We want to find the pressure at which Ti2MnOs (Heusler) has a lattice parameter a of 5.9902 Å, give or take 0.0020 Å. The runs use SCAN in VASP. For this question the available settings are 0, 1.5, 3, 4.5 and 6 GPa. Intermediate values cannot be run.

The first run, at 0 GPa, gives 6.0391 Å. The result so far is too high, and pressure usually shortens the lattice parameters. On that basis the search continues with 3 GPa, which returns 6.0144 Å. Drawing a straight line through the last two results, we expect the target at about 5.9 GPa. The nearest setting we can use is 6 GPa, and it gives 5.9908 Å. This is within the tolerance, so the search ends here.